**Picking a crystal by its minimum direct gap from among crystals that contain beryllium**

I had 13 crystals that contain beryllium and wanted one with a minimum direct gap of 2.8 eV, give or take 0.2 eV. Using SCAN in GPAW 26.7.0, I calculated the minimum direct gap for one candidate after another. Here is the mean nearest-neighbour distance of each candidate, as found in earlier calculations.

| candidate | structure | mean nearest-neighbour distance (Å) |
|---|---|---|
| K2Be2SbAs | P-6m2 | 2.714 |
| BeSe | zinc blende | 2.234 |
| BeSe | wurtzite | 2.232 |
| BeGeP2 | I-42d | 2.212 |
| K2Be2AsP | P-6m2 | 2.587 |
| Be4SeS3 | P-43m | 2.132 |
| K2Be2BiAs | P-6m2 | 2.743 |
| BeSe | rock salt | 2.457 |
| BeO | wurtzite | 1.649 |
| Zn2Be2SeS3 | P3m1 | 2.195 |
| BeSe | NiAs type | 2.456 |
| BeTe | wurtzite | 2.440 |
| Sc2BeP2S | P-6m2 | 2.309 |

In earlier results for crystals that contain beryllium, a larger mean nearest-neighbour distance is mostly paired with a smaller minimum direct gap. I used that pattern to decide which candidate to try.

I started with Be4SeS3, which gives 3.1 eV.

The value is too high, so the next candidate has a larger mean nearest-neighbour distance: Zn2Be2SeS3, at 2.195 Å, giving 2.8 eV.

That value is what I was looking for, so the search ends with this crystal.